The aim is to find which of 15 crystals of space group R-3m has a volume per atom of 24.43 Å³, to within 0.70 Å³. The volume per atom is calculated for one candidate at a time with LDA in CP2K 2026.2. Each candidate's mean atomic mass is available beforehand and is given in the table.

| candidate | mean atomic mass (u) |
|---|---|
| Si3Sn2 | 64 |
| Ti2AsC | 46 |
| InTl | 160 |
| YInN2 | 58 |
| Zr2Al4C5 | 32 |
| ScTlO2 | 70 |
| CdBr2 | 91 |
| CoAgO2 | 50 |
| MgZnSe2 | 62 |
| Y2Al5N7 | 29 |
| AlInCu2O4 | 42 |
| RbLaO2 | 64 |
| Hg6As3P | 146 |
| CdSn3Se2S2 | 86 |
| GeSn | 96 |

Among crystals of space group R-3m, a higher mean atomic mass has mostly gone with a larger volume per atom in earlier results. The search uses this to pick the next candidate.

The first candidate is ScTlO2, with a volume per atom of 13.90 Å³. This is too low, so a crystal with a higher mean atomic mass is tried next: Hg6As3P, whose mean atomic mass is 146 u. It gives 24.95 Å³. With this result the crystal sought has been found, and the search ends.